### The share of Te replaced by S at which MgTe (wurtzite) attains a specified mean nearest-neighbour distance

The mean nearest-neighbour distance of MgTe (wurtzite) is to be brought to 2.63 Å, within 0.02 Å, by adjusting the share of Te replaced by S. All runs use PET-MAD-S 1.6 in UPET. The admissible settings are limited to 0, 25, 50, 75 and 100 %.

The first run, at 50 %, gives 2.55 Å.

Since the value is too low and the direction is not yet known, 25 % is tried next. The result is 2.63 Å.

This lies within the tolerance, and the search ends here.